The mean nearest-neighbour distance of Ni3N (P6_322) is to be brought to 1.871 Å, within 0.001 Å, by choosing the biaxial strain in the (0001) plane. The calculations use VASP 6.6.1 with PBE+rVV10L. Calculations can be done at -2, -1, 0, +1 and +2 % and at no other setting.

At +2 %, the first run gives 1.889 Å. It is known that stretching a crystal usually moves its atoms apart. With the current value too high, the search continues at 0 %, which yields 1.879 Å. The last two runs, joined by a straight line, point to about −1.6 %. At −2 %, the nearest setting available, the result is 1.871 Å. This is within the tolerance, and the search ends.

The following table gives each of these runs in order of execution.

```
strain (%)  mean nearest-neighbour distance (Å)
2                                         1.889
0                                         1.879
−2                                        1.871
```